At what pressure does the volume per atom of Na2Li2SeO (R3m) come to 15.307 Å³, within 0.200 Å³? Calculations with PBEsol in Quantum ESPRESSO will settle this. We should keep in mind that runs can only be made at the following settings: 0, 3, 6 and 12 GPa.

The first calculation is done at 12 GPa. It gives 13.381 Å³. The value so far is too low. Since pressure lowers the volume per atom, the next setting should lie on the side this indicates, and so we take 3 GPa, which gives 15.422 Å³. The result is close enough to the target of 15.307 Å³, and no further runs are needed. Between the runs, by interpolation, precisely 15.307 Å³ corresponds to about 3.51 GPa.